**Finding a crystal with a target band gap among crystals of space group Pm that contain nitrogen**

We have 12 crystals of space group Pm that contain nitrogen and want one with a band gap of 2.02 eV, give or take 0.10 eV. Each candidate gets its own PBEsol calculation in GPAW.

Earlier work has calculated the mean nearest-neighbour distance for all candidates. The table lists them.

```
candidate    mean nearest-neighbour distance (Å)
Mo2Sn2N5F5                                 1.921
ZnAl2SiN4                                  1.817
GeSn5N8                                    1.978
Al2B2PN3                                   1.733
Na2PNO6                                    1.560
HfSi3GeSnN8                                1.803
RbYCdN2                                    2.341
Sc3BN4                                     1.832
Ta3Al3N8                                   1.902
K2PNO6                                     1.632
HfVN2F2                                    1.972
TiSi5N8                                    1.750
```

For crystals of space group Pm that contain nitrogen, earlier results link the two properties in opposite directions: where the mean nearest-neighbour distance is larger, the band gap is mostly smaller. That pattern steers the search.

For ZnAl2SiN4, the first candidate, the calculation returns 2.39 eV.

To bring the value down, we try Ta3Al3N8, with a mean nearest-neighbour distance of 1.902 Å, which is larger. It returns 1.96 eV.

With that, the search finds its crystal and ends.